At which pressure does the maximum zone-centre phonon frequency without LO shift of Ba2ZrTiO6 (Fm-3m) reach 863.75 cm⁻¹, within 6.00 cm⁻¹? Calculations with PBE in VASP answer this. We can run at 0, 5, 10, 15 and 20 GPa. No other settings are possible.

A run at 0 GPa comes first. It gives 739.65 cm⁻¹.

The first run sat at the edge of the available settings. Its value came out too low. All remaining candidates lie on one side, and 10 GPa is next. It yields 808.70 cm⁻¹.

A linear estimate from the last two runs points to about 18.0 GPa. We run at 20 GPa, the closest setting available. The result is 864.94 cm⁻¹.

This result meets the target. The search stops after three runs.